Which biaxial strain in the (0001) plane gives Al7Co2Ni2Cu4 (P3m1) the wanted mean nearest-neighbour distance

I looked for the biaxial strain in the (0001) plane that brings the mean nearest-neighbour distance of Al7Co2Ni2Cu4 (P3m1) to 2.4041 Å, within 0.0020 Å, using PBE in GPAW and trying one setting after another. I should add that I can only run the calculations at -3.6, -2.4, -1.2 and 0 % and at nothing in between.

To begin with I tried -2.4 %, which gave 2.4225 Å.

Since the value was too high and stretching a crystal usually moves its atoms apart, the sensible next step was -3.6 %. It gave 2.4045 Å.

Since this lies within the tolerance, the search was complete after two runs.